The task: find the share of Pt replaced by Au at which the shear modulus of Pt (fcc) comes to 41.27 GPa, within 2.00 GPa. The runs use PBEsol in VASP. Only a limited set of settings is available. It consists of 0, 25, 50, 75 and 100 %.

We start at 100 %. The result is 23.65 GPa.

The first run used the setting at one end of the range. Its result was too low. Only settings on one side remain, so 50 % comes next. It gives 41.36 GPa.

Close enough. The target of 41.27 GPa is reached, and the search ends after two runs.

For exactly 41.27 GPa, interpolation between runs gives about 50.3 %.